We seek, among 11 crystals that contain silicon, a crystal with an elastic constant C33 of 338.1 GPa. A deviation of 10.0 GPa is accepted. Each candidate is calculated separately with PET-OMat-S, using UPET 0.3.1.

Each candidate's volume per atom is available from earlier calculations. These values appear in the table that follows.

\begin{tabular}{lr}
\hline
candidate & volume per atom (Å³) \\
\hline
MgZr11Si8 (P4/m) & 18.678 \\
Ru3Si2 (P-6m2) & 14.836 \\
ZnSiS3 (R3c) & 17.311 \\
YZn2Si2 (P-3m1) & 19.535 \\
TiNbCoSi2 (I-4m2) & 14.548 \\
Ir4SiGe (P-6m2) & 14.364 \\
Si6Ge7Pb2C (P3m1) & 22.721 \\
Ti4PdSi (P-6m2) & 15.878 \\
Si3N4 (P6\_3/m) & 10.616 \\
SiGe2Pb3 (P3m1) & 32.624 \\
TiPt6Si2 (P-6) & 15.195 \\
\hline
\end{tabular}

We draw on earlier results for crystals that contain silicon. In these, a larger volume per atom usually comes with a lower elastic constant C33. The search is guided accordingly.

First, Si3N4 is calculated. Its elastic constant C33 is 507.1 GPa. This is too high. The next candidate should have a larger volume per atom. We take ZnSiS3, with a volume per atom of 17.311 Å³. It gives 126.5 GPa. The last two results define a straight line. It reaches the target at a volume per atom of about 13.589 Å³. Among those left, Ir4SiGe is closest, at 14.364 Å³, and gives 357.5 GPa. A straight line through the last two results puts the target at a volume per atom of about 14.611 Å³. Of the remaining candidates, TiNbCoSi2 comes nearest, at 14.548 Å³. It gives 333.5 GPa. With 333.5 GPa for TiNbCoSi2, the target is met. The search is finished after four runs.